The question was at which pressure the maximum zone-centre phonon frequency without LO shift of Ti2ZnSn (Pmmm) would reach 252 cm⁻¹, within 1 cm⁻¹, and we answered it with PET-OMat-S calculations in UPET. Only the settings 0, 1.5, 3, 4.5 and 6 GPa are admissible for the calculations.

Our first try was at 0 GPa, which came out at 243 cm⁻¹. That first run, at the outermost setting, gave a value that was too low. Nothing lay past it, so we went the other way to 3 GPa, and the result was 259 cm⁻¹. From the last two runs, a linear estimate gave about 1.7 GPa. We could not run exactly there, so we took 1.5 GPa and got 252 cm⁻¹. That landed within the tolerance, which ended the search.